Among 8 crystals of two elements, a density of 8.2 g/cm³ (tolerance 0.4 g/cm³) is sought. Each candidate is calculated in turn with PBE using the unnamed code. Each candidate's mean atomic mass is available in advance, as listed here.

```
candidate       mean atomic mass (u)
Li2Ag3 (Pm-3m)                    67
Ag2Ir (R-3m)                     136
Mg2O5 (P-3m1)                     18
W3Mo (Fm-3m)                     162
InSb (P6/mmm)                    118
Cd4Te (Pm-3m)                    115
NaSc (Fd-3m)                      34
BiS (P4mm)                       121
```

In earlier results for crystals of two elements, the density is mostly higher when the mean atomic mass is higher. This is used to choose the next candidate.

The search starts with W3Mo, which gives 16.8 g/cm³.

This is too high, so the next candidate has a lower mean atomic mass: Cd4Te, with 115 u. It gives 4.9 g/cm³.

Linear estimate: mean atomic mass about 128 u. Nearest remaining candidate: BiS, at 121 u. Result: 8.7 g/cm³.

Since the value is above the target, a candidate with a lower mean atomic mass follows: InSb, at 118 u. Result: 6.2 g/cm³.

After four runs, no match was found. The results so far and the rule that guided the search place the wanted mean atomic mass between 118 u and 121 u, and no untried candidate falls in that range. The closest result was that of BiS, at 8.7 g/cm³.